The aim is to find, among 9 crystals that contain lutetium, a crystal whose effective hole mass is 0.389 mₑ to within 0.040 mₑ. Each candidate is calculated in turn with PBEsol using GPAW.

Here are the values of band gap for the candidates, all from earlier calculations:

<table>
<tr><th>candidate</th><th>band gap (eV)</th></tr>
<tr><td>Lu2ScNbO7 (Cm)</td><td>3.99</td></tr>
<tr><td>LuScO3 (P3m1)</td><td>3.58</td></tr>
<tr><td>LuScAl2O6 (P-6m2)</td><td>2.58</td></tr>
<tr><td>LaLuNb2S8 (I-4)</td><td>0.86</td></tr>
<tr><td>LuYO3 (R-3c)</td><td>2.99</td></tr>
<tr><td>LaLuO3 (P-3m1)</td><td>3.95</td></tr>
<tr><td>LuNbO4 (P-4m2)</td><td>1.34</td></tr>
<tr><td>LiLu4AlSe8 (F-43m)</td><td>0.53</td></tr>
<tr><td>LuScAl2O6 (P-3m1)</td><td>3.80</td></tr>
</table>

In earlier results for crystals that contain lutetium, those with a larger band gap have mostly had a larger effective hole mass as well, and this guides the choice here. For the first candidate, LuNbO4, the calculated effective hole mass is 1.458 mₑ. As the result lies above the target, the search continues with LiLu4AlSe8, where the band gap is smaller at 0.53 eV, and obtains 0.374 mₑ. This crystal fits the requirement, so no further candidates need to be checked.